The volume per atom is to be calculated, candidate by candidate, for 11 crystals that contain selenium until one matches 25.26 Å³ within 0.30 Å³. All runs use r2SCAN in GPAW 26.7.0. The table lists each candidate with its known mean atomic mass.

| candidate | structure | mean atomic mass (u) |
|---|---|---|
| Na4Se5S | Cm | 51.89 |
| Al3CuAs2Se2 | P-4m2 | 56.53 |
| BiSbSeO2 | Cmmm | 88.34 |
| ZrWSn2Se4S4 | C2/m | 79.72 |
| AlGaCu2Te2Se2 | C2 | 79.62 |
| CdSe | P3_221 | 95.69 |
| Cd3Te2Se | P31m | 111.90 |
| InCd2AuSe4 | I-42m | 106.56 |
| MgHgSe2 | P3m1 | 95.71 |
| Ge2Sb2Te4Se | Cm | 108.68 |
| MgHgTeSe | R3m | 107.87 |

Prior data on crystals that contain selenium link a higher mean atomic mass with a larger volume per atom in most cases. This relation directs the search.

We start with MgHgSe2, which gives 28.04 Å³. The result exceeds the target. We turn to AlGaCu2Te2Se2, whose mean atomic mass is lower at 79.62 u, and obtain 24.53 Å³. A straight line through the last two results puts the target at a mean atomic mass of about 82.97 u. Of the remaining candidates, ZrWSn2Se4S4 comes nearest (79.72 u) and gives 25.27 Å³. The search concludes with this crystal, which matches the target.